To find the pressure at which Cs2HgBiF6 (Fm-3m) attains a change in volume per atom of −6.0 %, within 0.4 %, we performed a series of PET-MAD-S 1.6 calculations with UPET. Since runs are possible only at 1, 2, 3 and 4 GPa, the answer is restricted to these values.

Starting at 2 GPa, we obtain −5.1 %. This value is too high, and since a single run does not show in which direction to proceed, a second calculation was performed at 4 GPa, giving −9.5 %. Because the values at 2 GPa and 4 GPa lie on either side of the target, the following run was placed at 3 GPa, in between, and gives −7.3 %. The search ended without a suitable setting. The results for the neighbouring settings 2 GPa and 3 GPa bracket the target of −6.0 %, but neither lies within the tolerance. The closer of the two is 2 GPa, at −5.1 %, and linear interpolation between them places the target at about 2.4 GPa.